For Nb (bcc), the question is which pressure gives a Fermi velocity of 6.035 ×10⁵ m/s, within 0.030 ×10⁵ m/s. Calculations with RPBE, run in PySCF 2.15.1, are used to answer it. Before these calculations, the structures had been relaxed with another method, PBEsol. The runs were limited to 0, 5, 10, 15 and 20 GPa, and any answer has to be chosen from among these settings.

At 15 GPa, the starting point, the result is 6.173 ×10⁵ m/s. Since the result is too high and a single run gives no direction, the next calculation is at 10 GPa. The result is 6.056 ×10⁵ m/s. That result is close enough to the target of 6.035 ×10⁵ m/s, and no further runs are needed.